Zr3HfO8 (P-42m): setting the formation energy by changing the share of Zr replaced by Sn

For Zr3HfO8 (P-42m), the share of Zr replaced by Sn is changed until the formation energy is -3.425 eV/atom, within 0.070 eV/atom. All runs are done with PBE in VASP. Only the values 0, 33.3, 66.7 and 100 % can be sampled in the calculations.

The first run, at 100 %, gives -1.994 eV/atom. Run one used the outermost setting, and the value came out too high. The remaining settings are all on one side. The search moved to 66.7 %. This run gave -2.482 eV/atom. A linear estimate from the last two runs puts the target near 2 %. The closest setting is 0 %. It gives -3.445 eV/atom. This is within the tolerance of the target. The search ends here.